### Which of the crystals of space group Pm has the effective electron mass we want

Here's the question. We have 8 crystals of space group Pm. Which one has an effective electron mass of 0.24 mₑ, within 0.03 mₑ? We calculate the effective electron mass with vdW-DF-cx in SIESTA 5.4.2, one candidate at a time. First, the band gap of each candidate. These come from earlier calculations.

```
candidate       band gap (eV)
Rb4ZnHgCl8               3.12
Ge4TeSe3                 0.45
LiNbAlSbO6               2.76
K4ZnHgCl8                3.13
Mg4ZnCdAs4               0.49
Na10In2Se7S              1.53
Zn3Cd3Te2Se2S2           0.64
Cs4ZnHgCl8               3.13
```

Here is a useful trend. Among crystals of space group Pm, when the band gap is larger, the effective electron mass is mostly larger too. Earlier results show this. We follow it.

For Cs4ZnHgCl8, the effective electron mass is 0.82 mₑ. That's our starting point. The value is too high, so we move to a smaller band gap. We take Na10In2Se7S (1.53 eV) and get 0.24 mₑ. That is close enough to 0.24 mₑ. We are done after two runs.